# Screening crystals of space group P-6m2 that contain nitrogen by maximum zone-centre phonon frequency without LO shift

To find a maximum zone-centre phonon frequency without LO shift of 717.97 cm⁻¹, within 20.00 cm⁻¹, among 11 crystals of space group P-6m2 that contain nitrogen, we evaluate the candidates one at a time with PET-MAD-S 1.6+D3(BJ) in UPET. The following table gives the known mean atomic mass of all candidates.

| candidate | mean atomic mass (u) |
|---|---|
| GaBN2 | 27.1 |
| GaBAsN | 42.4 |
| LaBe2N2Cl | 36.7 |
| MgZnNF | 30.7 |
| Al2PN | 24.7 |
| AlBN2 | 16.5 |
| InBAsN | 53.6 |
| AlBSbN | 43.4 |
| AlBPN | 20.7 |
| B4PN3 | 14.5 |
| AlBAsN | 31.7 |

Earlier results indicate that, within crystals of space group P-6m2 that contain nitrogen, the maximum zone-centre phonon frequency without LO shift is mostly lower where the mean atomic mass is higher. This trend guides the selection.

We begin with AlBPN and obtain 1045.43 cm⁻¹. To bring the result down, the next candidate is AlBAsN, whose mean atomic mass of 31.7 u is higher. It gives 952.28 cm⁻¹. The value lies above the target, and AlBSbN, with a higher mean atomic mass of 43.4 u, comes next. The calculation yields 947.27 cm⁻¹. Since the value is too high, the search moves to InBAsN, whose mean atomic mass is higher at 53.6 u. Its result is 731.17 cm⁻¹. With this result, the search has found the crystal it looks for.